The target is a static permittivity of 10.32 for GaAlN2 (Cm), with a tolerance of 0.08. We vary the share of Ga replaced by In and compute each setting with PBE in the unnamed plane-wave code. We restrict the calculations to the settings 0, 33.3, 66.7 and 100 %, since the setup admits no others.

We begin with a run at 100 %. It gives 11.31. With the first setting at the edge of the range and its value too high, the search has only one direction to go. It proceeds to 66.7 %, which gives 10.91.

Since the last step helps but does not reach the target, we move on to 33.3 % and find 10.28. The value falls within the tolerance. We stop the search.